Which biaxial strain in the (100) plane puts the density of SrLaGaO4 (I4mm) at 6.245 g/cm³, within 0.006 g/cm³? Calculations with PBE in SIESTA settle it. Runs are only available at -1.5, -1, -0.5 and 0 %.

At 0 % the result is 6.204 g/cm³. Stretching a crystal usually lowers its density. With the current value too low, that points to −1 %, and the run there gives 6.280 g/cm³.

A linear estimate from the last two runs points to about −0.54 %, so I ran the nearest setting, −0.5 %: 6.242 g/cm³. That is close enough, so the search stops after three runs.